For TaAlO4 (C2/m), find the biaxial strain in the (001) plane that gives a density of 6.16 g/cm³, within 0.01 g/cm³. Method PBE, program VASP 6.6.1. Choice of setting is restricted to -1.5, -0.75, 0, +0.75 and +1.5 %.

First run at 0 %: 6.22 g/cm³.
Because stretching a crystal usually lowers its density and the current value is too high, +1.5 % is tried next. It gives 6.09 g/cm³.
By a linear estimate the target lies at about +0.69 %. Next run at +0.75 %, the nearest setting: 6.16 g/cm³.
This lies within tolerance. No further runs are needed.